For GeBiSbS4 (single layer), I need the biaxial strain in its plane that brings the mean nearest-neighbour distance to 2.660 Å, within 0.001 Å. The runs use PET-OMAD-S in UPET. Only 0, +0.8, +1.6 and +3.2 % can be computed, so I stay with those.

At 0 % the result is 2.655 Å. The value so far is too low. Since stretching a crystal usually moves its atoms apart, I moved to +1.6 %, which gave 2.665 Å. From a straight line through the last two runs: about +0.80 %. Next run at +0.8 %, the closest I can use. Result: 2.660 Å. That meets the target of 2.660 Å, and I end the search.